A value of the share of S replaced by Se is sought for which TiS (NiAs type) has a lattice parameter a of 3.2297 Å, within 0.0010 Å. The lattice parameter a is calculated with PBEsol using the unnamed plane-wave code. No settings other than 0, 4.17, 6.25 and 12.5 % are available for runs.

The first run, at 6.25 %, gives 3.2167 Å. As the result is too low and a single run does not indicate the direction, a second calculation is performed at 0 %, yielding 3.2073 Å. From a straight line through the two latest points, the target is expected at about 14.9 %. A run at 12.5 %, the nearest possible setting, gives 3.2290 Å. The target of 3.2297 Å is thus reached within the tolerance, and the search ends here.